Finding the isotropic strain at which KNbO3 (cubic perovskite) reaches a target volume per atom

Target: a volume per atom of 13.7 Å³ for KNbO3 (cubic perovskite), with a tolerance of 0.1 Å³. We vary the isotropic strain and calculate each case with r2SCAN in the unnamed plane-wave code. Only -1.17, 0, +1.5, +2.98 and +5.32 % are possible settings for a run here.

Starting from 0 %, we obtain 12.8 Å³. We are too low at the moment. We know that a stretched lattice has more volume per atom. That points to +1.5 %, which gives 13.3 Å³.

Fit a straight line to the last two results and the target lands at roughly +2.7 %. At +2.98 %, the nearest setting, we get 13.9 Å³. So the search ends without a match. +1.5 % and +2.98 % are adjacent settings that bracket 13.7 Å³, but neither is close enough. Of the two, +2.98 % is closer, giving 13.9 Å³. A linear estimate puts the crossing at about +2.5 %.

All the runs so far appear below, from first to last.

| strain (%) | volume per atom (Å³) |
|---|---|
| 0 | 12.8 |
| 1.5 | 13.3 |
| 2.98 | 13.9 |